Which of 10 crystals that contain potassium has a band gap of 3.60 eV, within 0.20 eV? Candidates are calculated one at a time, using rVV10 in VASP. The geometries are PBEsol-relaxed. Each candidate's mean atomic mass is listed below. No calculation is needed for it.

```
candidate,structure,mean atomic mass (u)
KScTi2O6,Amm2,27.58
K2HgCl2F2,I4/mmm,55.38
KLaBrN,R3m,67.98
K2TaBiO6,Amm2,56.41
KScNb2O6,Amm2,36.59
KAsF6,R-3,28.50
K2MgCl2F2,I4/mmm,30.20
K2TaNbO6,Pm,44.80
K2ZnCl2F2,I4/mmm,36.07
K2CdCl2F2,I4/mmm,42.79
```

Earlier results cover crystals that contain potassium. In these, the band gap is mostly smaller where the mean atomic mass is higher. The search uses this as a guide.

The first candidate is K2MgCl2F2. Its band gap comes out at 4.63 eV.

Too high. K2ZnCl2F2, with a higher mean atomic mass of 36.07 u, comes next. It yields 3.66 eV.

This is the crystal sought. The search ends after two runs.